# Screening crystals of space group P4/mmm for a target maximum zone-centre phonon frequency without LO shift

Target: a maximum zone-centre phonon frequency without LO shift of 452.5 cm⁻¹, within 10.0 cm⁻¹, among 10 crystals of space group P4/mmm. Candidates are calculated sequentially with HSE06 in the unnamed plane-wave code.

For reference, the table below lists the mean nearest-neighbour distance of every candidate, taken from earlier calculations.

```
candidate  mean nearest-neighbour distance (Å)
Nb5WMo4                                 2.7731
Ti2GaMo                                 2.7161
Ti3Co2Cu                                2.5650
NiPt2Sn                                 2.7652
Al3Cu2Ru                                2.5631
Al3NiAg2                                2.6448
Al4GaCo5                                2.4363
Al4CoNi3                                2.4847
La2CdCu                                 3.2431
La2CuPd                                 3.1853
```

For crystals of space group P4/mmm, earlier calculations indicate that a lower maximum zone-centre phonon frequency without LO shift mostly accompanies a larger mean nearest-neighbour distance. The candidates are ranked accordingly.

The search starts with Al4CoNi3. Its maximum zone-centre phonon frequency without LO shift comes out at 374.2 cm⁻¹.

Too low. The next choice is Al4GaCo5, whose mean nearest-neighbour distance of 2.4363 Å is smaller, and it yields 449.7 cm⁻¹.

That matches the target within the tolerance, and the search stops.